# Target mean nearest-neighbour distance within crystals that contain oxygen

The question is which of 11 crystals that contain oxygen has a mean nearest-neighbour distance of 2.410 Å, within 0.020 Å. The mean nearest-neighbour distance is calculated for one candidate at a time with PBE in VASP. The following table lists each candidate with its mean atomic mass.

```
candidate,structure,mean atomic mass (u)
Sr5P3O12,P-1,36.15
YAuTeO,P3m1,107.37
NaZr2BiO6,C2/m,51.04
BaO2,I4_1/amd,56.44
LaScO3,Pnma,46.37
LaCuSeO,P4/nmm,74.36
Ba3Zn3AsPTeO14,P3,46.33
Zr3O,R-3c,72.42
Y3Ti2AlO9,P-3m1,35.56
ZrHfSi2O8,P1,37.82
KTe2O6,Fd-3m,43.37
```

Earlier results for crystals that contain oxygen show a trend. Those with a higher mean atomic mass mostly have a larger mean nearest-neighbour distance. This guides the choice of candidate.

1. First, LaScO3 is calculated. It gives 2.171 Å.
2. The target is higher. Hence Zr3O is tried, whose mean atomic mass is higher at 72.42 u. Its value is 2.275 Å.
3. The linear estimate from the last two results is a mean atomic mass of roughly 106.23 u. YAuTeO, with 107.37 u, is the closest of those left, and its result is 2.428 Å.

With this result the search is complete after three runs. This crystal is the answer.